**Screening crystals of space group Cmmm by volume per atom**

Goal of this workflow: among 15 crystals of space group Cmmm, find one whose volume per atom is within 1.00 Å³ of 15.40 Å³. The candidates are calculated one at a time in VASP at the PBE level.

The following table gives the mean atomic mass of each candidate, known before the search starts.

```
candidate    mean atomic mass (u)
KScBr4                         67
Zr2HfPb3O9                     75
K2PbPBr                        79
Lu4Ni13B4                      72
SrMn4PbO6                      51
TaNbW12                       177
NaLaZr2O6                      44
Sr3NbRu2O9                     47
Sc5Cr2B2C5                     29
MoGeO4                         39
La2SmNi2Sb7                   116
In4As3N                        87
TaRuO4                         58
ErCr6In6                       90
BaSrAl8                        44
```

Previous results for crystals of space group Cmmm show volume per atom mostly increasing with mean atomic mass, so the candidates are chosen with that in mind. First up is TaNbW12. The calculation gives a volume per atom of 16.41 Å³. We need to come down, so we try La2SmNi2Sb7, whose mean atomic mass of 116 u is lower. The calculation gives 25.56 Å³. With La2SmNi2Sb7, the result moved away from the target. The mean atomic mass is a useful guide here, but not a complete one. We need to come down, so we try Lu4Ni13B4, whose mean atomic mass of 72 u is lower. The calculation gives 13.04 Å³. The last two results, joined by a straight line, point to a mean atomic mass near 80 u. Running K2PbPBr, whose mean atomic mass of 79 u is the nearest among those left, gives 36.94 Å³. Too high, so we pick a candidate with a lower mean atomic mass. Zr2HfPb3O9 has 75 u and gives 14.59 Å³. Since the value is within the tolerance, this is the crystal the search was meant to find.